Using PBEsol in VASP, we look for the strain along [100] under uniaxial stress that brings the volume per atom of Al2CoIr (P4/mmm) to 12.489 Å³, with a tolerance of 0.006 Å³. The available settings are limited to 0, +0.8, +1.6 and +2.4 %.

At 0 %, the first calculation yields 12.363 Å³. Our current value is too low, and stretching a crystal usually gives it more volume. The search therefore moves to +0.8 %, which gives 12.406 Å³. A straight line through the last two runs reaches the target at about +2.34 %. The nearest setting available is +2.4 %, which gives 12.485 Å³. That is within the tolerance, so the search ends here.